The Young's modulus of crystals of four elements: finding a match to a target

One at a time, 10 crystals of four elements are calculated with PET-MAD-S 1.6 in UPET until one has a Young's modulus of 281 GPa, within 9 GPa. Earlier calculations give the volume per atom of each candidate:

```
candidate          volume per atom (Å³)
GaInSbAs (P3m1)                   28.80
AlBSbAs (Cm)                      20.78
Nb2VCN2 (I4/mmm)                  10.46
Mg4CdSe2S3 (R3m)                  24.66
Ga4SbAsP2 (Pmm2)                  22.85
TaWMoN3 (R3)                      10.34
Al6Sb2As3P (P31m)                 24.57
CaTiMoO6 (P312)                   12.55
Hg2PbTeSe2 (Immm)                 27.70
CuAuSnBi (P3m1)                   22.08
```

Earlier results for crystals of four elements show that those with a larger volume per atom mostly have lower values of Young's modulus. This guides the choice.

First comes Mg4CdSe2S3, which gives 50 GPa. The value is too low, so TaWMoN3 is tried next for its smaller volume per atom of 10.34 Å³. It gives 366 GPa. A straight line through the last two results puts the target at a volume per atom of about 14.19 Å³. Of the crystals left, CaTiMoO6 comes nearest (12.55 Å³), and it gives 130 GPa. By a straight line through the last two points, the target lies at a volume per atom near 11.14 Å³. The closest candidate left, Nb2VCN2 at 10.46 Å³, yields 284 GPa. This is the crystal that was looked for, and the search ends.